Calculations with PET-OMat-S in UPET are performed on one candidate at a time to find which of 13 crystals of space group Imm2 has a minimum optical phonon frequency of 119 cm⁻¹, within 6 cm⁻¹.

The bulk modulus of each candidate, known from earlier calculations, is listed in the following table.

| candidate | bulk modulus (GPa) |
|---|---|
| Hg5TeSe2S2 | 41.61 |
| Sc2AlN3 | 149.92 |
| Ta2AsP | 190.16 |
| Si5Ge | 82.73 |
| In3AsP2 | 54.12 |
| Mg2HgTe3 | 34.54 |
| Ga5SbAs4 | 55.03 |
| AlIn4P5 | 62.82 |
| Ta2SeC | 206.28 |
| GaIn2Sb2P | 44.67 |
| GaIn2Sb2As | 42.21 |
| TaCrN2 | 352.84 |
| Ga3As2P | 63.80 |

The choice of candidates was guided by earlier results for crystals of space group Imm2, according to which those with a higher bulk modulus mostly show a higher minimum optical phonon frequency.

For TaCrN2, the first crystal calculated, the minimum optical phonon frequency comes out as 239 cm⁻¹. To lower the result, a crystal with a lower bulk modulus is selected: Ta2AsP (190.16 GPa). Its calculation yields 128 cm⁻¹. From a straight line through the last two points, the target is expected near a bulk modulus of 176.97 GPa. Among those remaining, Sc2AlN3 (149.92 GPa) is nearest, and its calculation gives 178 cm⁻¹. Against the expected trend, Sc2AlN3 gives a value further from the target. Evidently the bulk modulus is not the sole factor, and further candidates are examined. To lower the result, a crystal with a lower bulk modulus is selected: Ga3As2P (63.80 GPa). Its calculation yields 75 cm⁻¹. A linear estimate from the two most recent results suggests a bulk modulus of roughly 100.59 GPa. The closest candidate left is Si5Ge, at 82.73 GPa, which yields 122 cm⁻¹. This crystal is therefore the one that was sought, and the search was concluded after five runs.